Target: a density of 15.143 g/cm³ for TaN (NiAs type), to within 0.020 g/cm³, by varying the biaxial strain in the (11-20) plane. Calculations were done with PBE in VASP 6.6.1. Only -1.5, -1, -0.5 and 0 % can be used as settings for the runs.

At 0 % the result is 15.042 g/cm³. Stretching a crystal usually lowers its density, as is well established. With the value too low, the search moves to -1 % and obtains 15.246 g/cm³. Drawing a straight line through the last two results suggests about -0.50 %. The nearest setting we can use is -0.5 %, giving 15.143 g/cm³. That is within the tolerance of the target, so the search stops here.